The question is this. At which strain along [111] under uniaxial stress does the density of BaZrO3 (cubic perovskite) reach 6.006 g/cm³, within 0.007 g/cm³? We answer it with calculations using revPBE in SIESTA. The choice is restricted. Runs are possible at -2.4, -1.2, 0, +1.2 and +2.4 %, and not at values in between.

We start at 0 %. The result is 5.976 g/cm³. Here the result is too low. Since stretching a crystal usually lowers its density, we can tell where to look rather than guess. The next run uses −1.2 %, and it yields 6.011 g/cm³. This meets the target of 6.006 g/cm³ within the tolerance. The search took two runs. If we interpolate between the runs, 6.006 g/cm³ is reached exactly at roughly −1.03 %.